The task: find the pressure at which the band gap of ScAlGaInO6 (Cm) comes to 4.47 eV, within 0.02 eV. The runs use HSE06 in VASP 6.6.1. Each crystal structure was first relaxed with PBE, then used in these calculations. Only a limited set of settings is available. It consists of 0, 2.5, 5 and 7.5 GPa.

First try: 2.5 GPa. This gives 4.37 eV.

The result is too low. One run says nothing about direction. So 5 GPa is tried. The result is 4.48 eV. It meets the tolerance. In total the search took two runs.